Finding a crystal with a specified maximum zone-centre phonon frequency without LO shift among crystals of space group Cm

We ask which of 12 crystals of space group Cm has a maximum zone-centre phonon frequency without LO shift of 259.42 cm⁻¹, within 30.00 cm⁻¹. We compute the maximum zone-centre phonon frequency without LO shift for one candidate at a time with SevenNet-l3i5+D3(BJ) in SevenNet. Known values of the mean nearest-neighbour distance, from earlier calculations, are listed for each candidate in the table.

| candidate | mean nearest-neighbour distance (Å) |
|---|---|
| Sc2AlGaSe6 | 2.53 |
| Bi2Sb2Te5S | 2.97 |
| Sn4Se5S3 | 2.65 |
| Ta3Nb3Br16 | 2.62 |
| Sc2AlGaO6 | 1.94 |
| ZnSiO3 | 1.75 |
| Sc2AlGaS6 | 2.38 |
| MgSiO3 | 1.74 |
| NaLi7O4 | 1.94 |
| MgZn3Se4 | 2.47 |
| Al2GaB3N6 | 1.61 |
| Zr2Se3S | 2.63 |

In earlier results for crystals of space group Cm, a larger mean nearest-neighbour distance usually accompanies a lower maximum zone-centre phonon frequency without LO shift. Candidates are chosen with this in mind.

1. The search begins with Al2GaB3N6. Its maximum zone-centre phonon frequency without LO shift is 1293.74 cm⁻¹.
2. The result is too high. We therefore pick a crystal with a larger mean nearest-neighbour distance: Bi2Sb2Te5S, at 2.97 Å. It gives 165.40 cm⁻¹.
3. This falls short of the target. The next candidate has a smaller mean nearest-neighbour distance. We choose Sn4Se5S3, with 2.65 Å, which yields 285.83 cm⁻¹.

The search is complete after three runs, as this crystal meets the target within the tolerance.